This entry records a search for the biaxial strain in the (100) plane that brings the volume per atom of HfCoNiSi2 (I-4m2) to 13.347 Å³, with a tolerance of 0.020 Å³. Each run uses PET-OMat-S in UPET 0.3.1. Calculations are available only at -1.5, -0.75, 0, +0.75 and +1.5 %.

The initial calculation, at +1.5 %, returns 13.623 Å³. At this stage the result is too high. It is known that stretching a crystal usually gives it more volume, so the search moved to 0 %, which gave 13.439 Å³. A linear estimate from the last two runs puts the target at roughly −0.75 %. The closest setting available is −0.75 %, and it gives 13.340 Å³. The result is within the tolerance, and no further runs are needed.

All runs described above are listed below in the order in which they were carried out.

| strain (%) | volume per atom (Å³) |
|---|---|
| 1.5 | 13.623 |
| 0 | 13.439 |
| −0.75 | 13.340 |